At which pressure does the density of states near the Fermi level of ZrW2Mo (P2/m) reach 0.666 states/eV per atom, within 0.006 states/eV per atom? Calculations with PBEsol in VASP answer this. A prior relaxation with PBE fixes the crystal structures used here. We can compute the crystal only at 0, 5, 10 and 20 GPa.

Starting at 0 GPa, we get 0.782 states/eV per atom. No setting lies past the first one, and that first run gives a value that is too high. The search therefore turns to the remaining side and tries 10 GPa, which produces 0.720 states/eV per atom. Drawing a straight line through the two latest points puts the target near 18.7 GPa. At 20 GPa, the nearest setting we can use, the value is 0.668 states/eV per atom. That is within the tolerance, so the search stops here.